**Setting the mean nearest-neighbour distance of Al5Cu4Ag3 (Cmm2) by varying the pressure**

Which pressure gives Al5Cu4Ag3 (Cmm2) a mean nearest-neighbour distance of 2.4938 Å, allowing 0.0060 Å? The answer comes from calculations with PET-OMat-S, run in UPET. Runs can only be done at 0, 5, 10 and 20 GPa. Nothing in between is available.

We start at 5 GPa and obtain 2.5206 Å. So far the result is too high. It is known that pressure usually brings the atoms closer together. This points to 20 GPa as the next setting, and it gives 2.4409 Å. A straight line through the two latest runs crosses the target at about 10.0 GPa. The run at 10 GPa, nearest to this, gives 2.4898 Å. The target of 2.4938 Å is met within the tolerance, and the search finishes after three runs.